## Finding the biaxial strain in its plane at which La2GeBr2 (single layer) has the wanted mean nearest-neighbour distance

The question for La2GeBr2 (single layer) is at which biaxial strain in its plane its mean nearest-neighbour distance reaches 3.096 Å, within 0.001 Å. We answer it with TPSS calculations in VASP. The calculations can be done at 0, +0.8, +1.6 and +2.4 % and at no other settings.

A first run at 0 % yields 3.078 Å. Our current value was too low. Physics helps here: stretching a crystal usually moves its atoms apart. That fixes the side of the next setting, +1.6 %, and the run there gave 3.096 Å. This lies close enough to the target value of 3.096 Å, so no further runs are needed.